# Maximum zone-centre phonon frequency without LO shift across crystals of three elements: a search for a target value

Among 9 crystals of three elements, we look for a maximum zone-centre phonon frequency without LO shift of 649.2 cm⁻¹ within 20.0 cm⁻¹, computing each candidate with r2SCAN in VASP 6.6.1.

The following table gives the mean nearest-neighbour distance of the candidates, as obtained in earlier calculations.

```
candidate         structure  mean nearest-neighbour distance (Å)
ZrSiSe               P4/nmm                               2.6968
In3BN4                 P3m1                               1.9350
BaMgGe         half-Heusler                               3.1832
Al3BiAs2               Imm2                               2.5033
MgAgSb         half-Heusler                               2.8176
KCoO2                  R-3m                               2.1166
HgCdSe2                 R3m                               2.6656
BaTiO3                 Amm2                               2.0772
SrSnO3     cubic perovskite                               2.2001
```

Among crystals of three elements, a larger mean nearest-neighbour distance has mostly gone together with a lower maximum zone-centre phonon frequency without LO shift in earlier results, and the search makes use of this.

Candidate one is ZrSiSe, which yields 344.3 cm⁻¹.

The result lies below the target. We move to a smaller mean nearest-neighbour distance and choose SrSnO3 (2.2001 Å), which yields 702.9 cm⁻¹.

Too high. Next comes Al3BiAs2, with a larger mean nearest-neighbour distance of 2.5033 Å. We obtain 353.1 cm⁻¹.

The search ends here without a match. The results so far and the search rule place the wanted mean nearest-neighbour distance between 2.2001 Å and 2.5033 Å, but none of the untried candidates falls in that range. The closest value comes from SrSnO3, at 702.9 cm⁻¹.